## Finding the biaxial strain in the (001) plane at which Si4GeSn2C (Cm) has the desired volume per atom

At what biaxial strain in the (001) plane does the volume per atom of Si4GeSn2C (Cm) reach 21.475 Å³, within 0.020 Å³? This is determined by calculations with MACE-MPA-0 in MACE 0.3.16. Calculations are possible at -0.75, 0, +0.75 and +1.5 % and at no other settings.

Starting at 0 %, the result is 21.166 Å³.

The value obtained is too low. Physically, stretching a crystal usually gives it more volume. The search accordingly proceeds to +1.5 %, with a result of 21.488 Å³. The result lies within the tolerance of the target value, so the search is complete after two runs.